For LuRu3C (Pm-3m), the biaxial strain in the (110) plane is sought at which the strain normal to the plane equals 2.9 % within a tolerance of 0.3 %. The calculations use SevenNet-0 in SevenNet. At settings other than -2.4, -1.2, +1.2 and +2.4 %, no runs could be done.

The search begins at +2.4 %, where the result is -2.7 %. The current result is too low, and a crystal that is stretched in a plane usually gets thinner across it. This fixes the side on which the next setting is chosen. At -1.2 % the calculation gives 1.5 %. Drawing a straight line through the two most recent results gives an estimate of about -2.4 %. At the nearest available setting, -2.4 %, the value is 3.1 %. With this value the tolerance is met, and the search is complete.